Finding the strain along [010] under uniaxial stress that gives Nb4AsP3 (C2) the wanted volume per atom

For Nb4AsP3 (C2), we search for the strain along [010] under uniaxial stress that gives a volume per atom of 16.560 Å³ within 0.020 Å³, calculating each setting with PET-OMat-S in UPET 0.3.1. Keep in mind that calculations are available only at -2.4, -1.2, 0, +1.2 and +2.4 %, so the answer has to be one of these settings.

Starting at 0 %, we find 16.600 Å³. So far the result is too high. Recall that stretching a crystal usually gives it more volume. Following that, we try -2.4 % next and obtain 16.409 Å³. The results at -2.4 % and 0 % lie on either side of the target. A run at -1.2 %, between the two, gives 16.503 Å³. Neither -1.2 % nor 0 % gives a result within the tolerance, although the target of 16.560 Å³ lies between them and they are adjacent settings. The closest result is the one for 0 %, namely 16.600 Å³. A straight-line estimate between the two places the target at about -0.5 %.